Which of 10 crystals of two elements has a maximum zone-centre phonon frequency without LO shift of 182 cm⁻¹, within 5 cm⁻¹? The maximum zone-centre phonon frequency without LO shift was calculated with SevenNet-0 in SevenNet, one candidate at a time. The table lists the mean nearest-neighbour distance of the candidates, as obtained in earlier calculations.

```
candidate           mean nearest-neighbour distance (Å)
CuRu (P4/mmm)                                    2.5892
LuIn3 (Cu3Au type)                               3.2651
FeCo3 (P2/m)                                     2.4048
NbSi2 (I4/mmm)                                   2.6919
Li3N (P6/mmm)                                    2.0260
AlSb (Pmmn)                                      2.8687
CaSi (Cmcm)                                      2.7688
BaF2 (fluorite)                                  2.7169
TiGe (zinc blende)                               2.5257
WSn2 (P6_422)                                    2.8406
```

Within crystals of two elements, the mean nearest-neighbour distance and the maximum zone-centre phonon frequency without LO shift have mostly moved in opposite directions in earlier results: a larger mean nearest-neighbour distance, a lower maximum zone-centre phonon frequency without LO shift. That helps decide where to look. The search begins with Li3N, which gives 789 cm⁻¹. Since the value is too high, the next candidate should have a larger mean nearest-neighbour distance. That is LuIn3, at 3.2651 Å, and it yields 88 cm⁻¹. That is too low, so a crystal with a smaller mean nearest-neighbour distance comes next: WSn2, with a mean nearest-neighbour distance of 2.8406 Å. It gives 180 cm⁻¹. The search is finished: this is the crystal that was sought, found after three runs.